Band gap of Al2GaInN4 (Pm) as a function of biaxial strain in the (010) plane

The question is this. At what biaxial strain in the (010) plane does the band gap of Al2GaInN4 (Pm) reach 1.39 eV, within 0.02 eV? We answer it with PBEsol calculations in Quantum ESPRESSO 7.5. The available settings are 0, +0.75, +1.5 and +2.25 %. No others can be run.

A first calculation at 0 % gives 1.62 eV.

Starting at an extreme setting gave a value that was too high. Only one direction is now open. The next run uses +1.5 % and returns 1.39 eV. This meets the target of 1.39 eV. We stop here.